**Selecting a crystal by Debye temperature from among crystals that contain gallium**

This workflow searches 10 crystals that contain gallium for a Debye temperature of 345.5 K, accepting results within 10.0 K. Each candidate is calculated in turn with PET-MAD-S 1.6 in UPET. The mean atomic mass of each candidate is already known and is listed below.

| candidate | structure | mean atomic mass (u) |
|---|---|---|
| GaInC3N6 | R3c | 27.69 |
| Al2Ga2InP5 | R3m | 46.31 |
| AlGa2P2N | Cm | 40.40 |
| GaSb | I-4m2 | 95.74 |
| GaB2P3 | P3m1 | 30.71 |
| AlGaW2B2 | Amm2 | 81.00 |
| Zr10AlGaSb6 | P-31m | 96.64 |
| GaIn4As2P3 | R3m | 77.18 |
| LiGa2 | P6/mmm | 48.80 |
| ZnAl3Ga4 | Cm | 53.15 |

For crystals that contain gallium, earlier calculations indicate that a lower Debye temperature mostly accompanies a higher mean atomic mass. The candidates are ranked accordingly. The first candidate is Al2Ga2InP5, with a calculated Debye temperature of 415.2 K. Too high. The next choice is ZnAl3Ga4, whose mean atomic mass of 53.15 u is higher, and it yields 347.7 K. This crystal meets the target of 345.5 K, which concludes the search after two runs.